A search over the pressure for a wanted density of BeCdNCl (P3m1)

Target: a density of 4.312 g/cm³ for BeCdNCl (P3m1), within 0.080 g/cm³, reached by adjusting the pressure. Method: PET-OMAD-S, in UPET. Calculations are available only at the following settings: 0, 5, 10 and 20 GPa.

Run 1 is made at 0 GPa. It gives 4.125 g/cm³. Because pressure raises the density, a result that is too low tells us which side to search next. The protocol takes 5 GPa and obtains 4.519 g/cm³. No available setting meets the target. The neighbouring settings 0 GPa and 5 GPa give results on either side of 4.312 g/cm³, yet both fall outside the tolerance. Of the two, 0 GPa comes closest at 4.125 g/cm³, and linear interpolation places the target at about 2.4 GPa.